The question here is which of 10 films with (110) faces has an ionisation energy of 4.88 eV, within 0.06 eV. The ionisation energy is calculated one candidate at a time with PBEsol in GPAW. The table below lists the mean nearest-neighbour distance of each candidate, taken from earlier calculations.

```
candidate	crystal structure	film	mean nearest-neighbour distance (Å)
NaTlGeF6(110)	F-43m	11.7 Å	1.969
MgTe2(110)	Pa-3	9.9 Å	2.800
HgS(110)	zinc blende	16.6 Å	2.506
BaSrTe2(110)	–	10 Å, Sr at the surface	3.273
AlN(110)	rock salt	10.0 Å	1.971
GaB2As3(110)	Cmc2_1	5.4 Å	2.095
Cd2SeS(110)	–	9 Å, S at the surface	2.510
Cs2InAgF6(110)	Fm-3m	12.7 Å	2.304
AlSb(110)	zinc blende	10.9 Å	2.651
SnS(110)	rock salt	8.1 Å	2.633
```

Earlier results for films with (110) faces show that those with a larger mean nearest-neighbour distance mostly have a lower value of the ionisation energy. This was used to guide the choice of candidates.

BaSrTe2(110) is calculated first, with a result of 4.36 eV. The value is too low. The next choice is therefore MgTe2(110), which has a smaller mean nearest-neighbour distance of 2.800 Å, and its result is 4.94 eV. This is within the tolerance of the target, so this crystal is the one that was looked for.